Calculations with PBE in VASP 6.6.1 are used to find the biaxial strain in the (0001) plane at which AlGa3P4 (R3m) attains a volume per atom of 21.23 Å³, to within 0.06 Å³. Calculations are available only at the settings -1.2, 0, +1.2 and +2.4 %.

At 0 %, the initial run gives 20.85 Å³. Physical reasoning fixes the next step. The present value is too low, and stretching a crystal usually gives it more volume, so the search continues with +2.4 %, giving 21.64 Å³.

A straight line through the last two runs reaches the target at about +1.2 %. The nearest available setting is +1.2 %, which gives 21.24 Å³. The setting +1.2 % satisfies the target, giving 21.24 Å³. In total, three runs were made.

The runs described above are listed below in the order in which they were performed.

| strain (%) | volume per atom (Å³) |
|---|---|
| 0 | 20.85 |
| 2.4 | 21.64 |
| 1.2 | 21.24 |